At which share of Al replaced by Sc does the band gap of AlN (wurtzite) reach 1.354 eV, within 0.200 eV? Calculations with PBEsol in VASP are used to answer this. Calculations are available at 0, 25, 50, 75 and 100 % and at no other settings.

We begin at 0 %, where the calculation yields 4.112 eV. Too high a value from the first run, made at the end of the available range, leaves only one direction open. The next run therefore uses 25 % and gives 3.618 eV. Moving the same way as before, but further, the next run at 75 % gives 0.767 eV. With the target between the values at 25 % and 75 %, the next setting is 50 %, lying between these two. The result is 1.405 eV. This lies within the tolerance of the target, and the search ends after four runs. By interpolation between the runs, a value of exactly 1.354 eV lies at about 52.0 %.

For reference, the table below lists every run in the sequence in which it was made.

```
share replaced (%)  band gap (eV)
0                           4.112
25                          3.618
75                          0.767
50                          1.405
```